Screening crystals that contain gadolinium for a target maximum atomic spin moment

The workflow calculates the maximum atomic spin moment of 9 crystals that contain gadolinium, one at a time. It stops when a result lies within 0.01 μB of 7.27 μB. The calculations use r2SCAN in the unnamed code. Each candidate has a density of states near the Fermi level from earlier calculations. These values are collected in the following table.

```
candidate   structure  DOS within 0.2 eV of the Fermi level (states/eV per atom)
Gd4BiSbO4      P4/mmm                                                       0.13
GdPt3      Cu3Au type                                                       0.64
GdCd        CsCl type                                                       0.60
Gd4BiSbN4      P4/mmm                                                       0.44
GdYGe2           Amm2                                                       0.50
GdAg        CsCl type                                                       1.06
Gd2C             R-3m                                                       0.42
GdIr3      Cu3Au type                                                       0.94
Gd4BiSbC4      P4/mmm                                                       0.32
```

Earlier results for crystals that contain gadolinium show that those with a higher density of states near the Fermi level mostly have a larger maximum atomic spin moment. This guides the choice of candidates.

GdIr3 is calculated first. It gives 6.98 μB. The value falls short of the target. A crystal with a higher density of states near the Fermi level is chosen next: GdAg, at 1.06 states/eV per atom. It gives 7.27 μB. The target of 7.27 μB is met by this crystal. The search stops after two runs.